Which of 13 single layers has an electron affinity of 4.59 eV, within 0.10 eV? To find out, we run rSCAN calculations in GPAW, one candidate per run. Before any of these calculations, the crystal structures had been relaxed with PBEsol, which is another method.

Earlier calculations have the band gap for all the candidates, listed below.

```
candidate  band gap (eV)
SnPbSeS            1.307
YCl3               5.649
In4BrCl3           2.775
WO2                1.568
In4Br3Cl           2.429
HgPbBr4            2.409
Ge2SeS             1.245
CrGeTe3            0.518
CoPS4              1.143
CaI2               4.272
CoClO              0.672
CdI2               2.924
Zr2SeS3            1.030
```

So for single layers, earlier results say the band gap and the electron affinity mostly move in opposite directions. A larger band gap tends to mean a smaller electron affinity, and we pick on that basis.

1. Our first calculation is for WO2, which comes to 5.07 eV.
2. That is too high, so a crystal with a larger band gap comes next: In4Br3Cl, with a band gap of 2.429 eV. It gives 2.56 eV.
3. This undershoots. The search turns to HgPbBr4, whose band gap is smaller at 2.409 eV. The result is 4.65 eV.

Here we have it: this crystal is the one we wanted.